**Sc2ZrHf5N2 (Amm2): setting the density by biaxial strain in the (100) plane**

The question is which biaxial strain in the (100) plane brings the density of Sc2ZrHf5N2 (Amm2) to 10.072 g/cm³, within 0.010 g/cm³. Calculations with PET-OMat-S in UPET answer it. The set of possible settings is limited to -2.25, -1.5, -0.75 and 0 %.

The search starts at 0 %. The result is 9.814 g/cm³. So far the result is too low. Since stretching a crystal usually lowers its density, the next setting is -1.5 %. It gave 9.983 g/cm³.

The linear estimate from the last two runs is about -2.29 %. The closest setting on offer is -2.25 %. The result is 10.071 g/cm³. This matches the target within the tolerance. The search ends here.